At which biaxial strain in the (001) plane does TiCoSb (half-Heusler) attain a density of 7.59 g/cm³, within 0.02 g/cm³? PBEsol calculations in VASP 6.6.1 address this. The accessible settings are limited to -1.2, 0, +1.2 and +2.4 %.

We start at −1.2 % and obtain 7.84 g/cm³.

The value so far is too high. Since stretching a crystal usually lowers its density, the next run uses +1.2 % and gives 7.59 g/cm³.

Agreement with the target of 7.59 g/cm³ is within the tolerance, which concludes the search after two runs.